**HfTiCrN3 (P3m1): setting the maximum atomic spin moment by varying the strain along [0001] under uniaxial stress**

For HfTiCrN3 (P3m1), the strain along [0001] under uniaxial stress is sought at which the maximum atomic spin moment comes to 2.11 μB (within 0.01 μB). Calculations with PBEsol in VASP were used for this. It should be kept in mind that calculations are possible at -2.4, -1.2, 0, +1.2 and +2.4 % and at no other settings.

A first calculation was made at 0 %, giving 2.06 μB. This is too low, and from one run the direction to go is not known, so a second run is made at +1.2 %. It gives 2.11 μB. With this, the tolerance is satisfied and the search was stopped.